Screening crystals of space group Pm that contain oxygen for a target minimum direct gap

r2SCAN calculations in the unnamed code, one candidate at a time, are used to find which of 10 crystals of space group Pm that contain oxygen reaches a minimum direct gap of 1.14 eV within 0.09 eV.

Previously calculated formation energies of the candidates are given below.

| candidate | formation energy (eV/atom) |
|---|---|
| HfTi3O8 | -3.34 |
| Ta2NbVO10 | -2.86 |
| TaNbBi2O10 | -1.79 |
| HfSiSn2O8 | -2.49 |
| TaNbSb2O10 | -2.16 |
| TaNbAs2O10 | -1.88 |
| Ba2SrTi3O9 | -3.43 |
| Zr2HfSiO8 | -3.38 |
| WSnO5 | -1.94 |
| TaNbP2O10 | -2.25 |

Earlier results show that crystals of space group Pm that contain oxygen with a higher formation energy mostly have a smaller minimum direct gap. The selection follows this trend.

For Zr2HfSiO8, the first candidate, the minimum direct gap is 3.38 eV. To lower the result, the next candidate has a higher formation energy: TaNbBi2O10 at -1.79 eV/atom, yielding 0.95 eV. The value is too low. WSnO5, with a lower formation energy (-1.94 eV/atom), gives 1.52 eV. From a straight line through the last two points, the target lies at a formation energy near -1.84 eV/atom. We calculate TaNbAs2O10 (-1.88 eV/atom) and obtain 1.14 eV. This crystal meets the target of 1.14 eV, ending the search after four runs.